Among 13 crystals of space group Cm, the aim is one with a band gap of 3.17 eV, give or take 0.10 eV. The band gap is calculated with rSCAN in VASP for one candidate after another. The structures themselves come from an earlier relaxation with r2SCAN. Each candidate comes with a known mean atomic mass, shown in the following table.

| candidate | mean atomic mass (u) |
|---|---|
| AlGa3B2N6 | 28.48 |
| KNaAg4S3 | 65.53 |
| Sn4TeSe2S5 | 76.72 |
| ZrSi2GeO8 | 29.00 |
| Al4As3P | 45.46 |
| MgZnGe2O6 | 33.09 |
| Sn5C3 | 78.70 |
| Ni5Pd3B4 | 54.66 |
| Pb4Se5S3 | 109.99 |
| LaNb2AlO8 | 39.97 |
| Si5GeSn2C2 | 47.45 |
| GaIn4BSb6 | 105.86 |
| Ge3Sn5 | 101.43 |

A useful pattern holds for crystals of space group Cm in earlier results: a higher mean atomic mass mostly comes with a smaller band gap.

1. First up is Sn4TeSe2S5, with a result of 0.30 eV.
2. Since the value is below the target, AlGa3B2N6 follows, its mean atomic mass of 28.48 u being lower. It returns 3.23 eV.

That matches the target of 3.17 eV, so this crystal is the one sought.